Using UPET with PET-OMAD-S, a series of runs is made to locate the share of As replaced by P at which the lattice parameter a of AlGaIn4As6 (Cm) matches 18.415 Å to within 0.030 Å. Runs may be carried out at 0, 16.7, 66.7, 83.3 and 100 %, and at no other settings.

Starting at 83.3 % yields 17.850 Å. The value is too low. With only one point there is no indication of direction, so a second run follows at 100 %, giving 17.751 Å. That moved away from the target, so the search turns round to 16.7 %, giving 18.288 Å. The step helped but fell short, and so 0 %, beyond it, is tried next. It gives 18.418 Å. The result is within tolerance, which concludes the search.